Which of the crystals that contain germanium has the wanted band gap

Question: which of 16 crystals that contain germanium has a band gap of 3.990 eV, within 0.200 eV? The band gap is calculated with mBJ in VASP 6.6.1, one candidate at a time. The structures were relaxed beforehand with PBEsol, a different method.

Below, the mean atomic mass of each candidate, known in advance.

| candidate | structure | mean atomic mass (u) |
|---|---|---|
| GeSnO4 | Cmmm | 42.56 |
| Zr2GeSnO8 | I-42m | 41.81 |
| Si3Ge3N8 | P-6 | 29.59 |
| WGeO5 | Pmc2_1 | 48.07 |
| Mg4SiGe3N8 | P1 | 28.45 |
| ZrHf2Ge2O10 | R3m | 50.23 |
| GePbN2O | Cm | 64.77 |
| TiNi4GeO8 | F-43m | 34.52 |
| SiGe2SnO8 | C2 | 35.00 |
| Si2GeN4 | I-42d | 26.40 |
| Mg4Si3GeN8 | P1 | 22.89 |
| Mg2GeSnO4 | Cm | 37.99 |
| Li2MgGeO4 | C2/m | 21.85 |
| GeSnS4 | I-4 | 53.26 |
| Ge3N4 | I-43d | 39.13 |
| ZrSiGeO6 | P2 | 31.99 |

Since a higher mean atomic mass has mostly meant a smaller band gap for crystals that contain germanium in earlier results, the next candidate is picked by its mean atomic mass.

Starting with Li2MgGeO4, the calculated band gap is 5.579 eV. The result is too high. Next comes SiGe2SnO8, whose mean atomic mass is higher (35.00 u). It gives 5.131 eV. This is too high. The next candidate should have a higher mean atomic mass. Zr2GeSnO8, at 41.81 u, gives 3.887 eV. With this result the search has found its crystal, after three runs.